I looked for the thickness of a film with (010) faces that brings the minimum direct gap of MgCd2HgSe4 (Cm) to 1.438 eV, within 0.040 eV, using AM05 in SIESTA and trying one setting after another. I should add that I can only run the calculations at 4.3, 6.4, 8.6 and 10.7 Å and at nothing in between.

The first setting was 4.3 Å, with a result of 2.168 eV. Because the run at the end of the range already gave too high a value, the remaining candidates all lay on one side of it. Of those, 6.4 Å was next, and it gave 1.700 eV. Going on in the same direction, to 8.6 Å, seemed the natural next step, since the last one had not gone far enough. The result there was 1.591 eV. The change was in the right direction, only too small, so I moved further to 10.7 Å. That gave 1.440 eV. Since this lies within the tolerance, the search was complete after four runs.